At which strain along [010] under uniaxial stress does the band gap of CuBiSCl2 (Cmcm) come to 0.588 eV, within 0.006 eV? This is answered with calculations using PBE in GPAW. The choice is limited to -3, -2, -1 and 0 %, because runs were possible only at these settings.

The search begins at 0 %, and the result there is 0.630 eV. With the first run at the limit of the range and its value too high, only the settings on the far side were left to try. -1 % came next and gave 0.589 eV. This is within the tolerance, so the search ended after two runs.